**A target mean nearest-neighbour distance among crystals that contain copper**

Out of 10 crystals that contain copper, one with a mean nearest-neighbour distance of 1.772 Å is sought, within 0.040 Å. Each candidate is calculated in turn with rev-vdW-DF2 in VASP 6.6.1. For each candidate, the mean atomic mass is already available:

```
candidate           mean atomic mass (u)
CuPd2Sn (P4/mmm)                    98.8
ZnCu (NiAs type)                    64.5
CuAs2O4 (P4_2/mbc)                  39.6
NiCuAgSn (Pmn2_1)                   87.2
CrCuTe2 (P-4m2)                     92.7
FeCuI4 (P2/m)                      104.5
FeCuCl4 (C2/m)                      43.5
CuCl2 (C2/m)                        44.8
CuSbH4 (Cmmm)                       31.6
CuF (I4/mmm)                        41.3
```

Among crystals that contain copper, a higher mean atomic mass mostly goes with a larger mean nearest-neighbour distance, according to earlier results. The search uses this as a guide.

The first candidate is CuF. Its mean nearest-neighbour distance comes out as 2.169 Å. The result is above the target. A crystal with a lower mean atomic mass is next, CuSbH4 at 31.6 u, and it gives 1.756 Å. This crystal is the one that was looked for, and the search ends after two runs.